Finding a crystal with the wanted ionisation energy among films that contain sulfur

Which of 13 films that contain sulfur has an ionisation energy of 5.951 eV, within 0.060 eV? We calculate the ionisation energy one candidate at a time with r2SCAN in VASP. We already have the mean nearest-neighbour distance for all candidates from earlier calculations. Here they are:

| candidate | crystal structure | film | mean nearest-neighbour distance (Å) |
|---|---|---|---|
| Cd2TeS(11-20) | R3m | 8.7 Å | 2.5763 |
| Cd3Se2S(100) | I-4m2 | 8.6 Å | 2.5552 |
| PbS(11-20) | P6_3mc | 8.2 Å | 2.6798 |
| MgHg2S3(11-20) | P3m1 | 6.2 Å | 2.4486 |
| CdHgS2(100) | Pca2_1 | 7.2 Å | 2.4602 |
| Zn2TeS(11-20) | R3m | 4.0 Å | 2.3367 |
| BaSnS2(010) | P2_1/c | 18.1 Å | 2.6988 |
| V2SiS2N2(11-20) | P-6m2 | 7.5 Å | 1.9662 |
| Na3SbS4(001) | I-43m | 14.2 Å | 2.5581 |
| KLuS2(11-20) | R-3m | 6.0 Å | 2.7355 |
| RbYS2(11-20) | R-3m | 8.2 Å | 2.8061 |
| CdPb2S3(100) | Immm | 8.0 Å | 2.5838 |
| MgBeHgS3(11-20) | P3m1 | 5.8 Å | 2.2347 |

Past results for films that contain sulfur point the way: a larger mean nearest-neighbour distance has mostly come with a lower ionisation energy, and the choice follows from that.

First up is CdPb2S3(100), with an ionisation energy of 4.821 eV.

Below the target. MgBeHgS3(11-20) has a smaller mean nearest-neighbour distance, 2.2347 Å, and gives 6.045 eV.

From a straight line through the last two results, the target lies at a mean nearest-neighbour distance of about 2.2615 Å. The best match left is Zn2TeS(11-20), with 2.3367 Å, and it gives 5.988 eV.

That matches the target of 5.951 eV, and the search ends after three runs.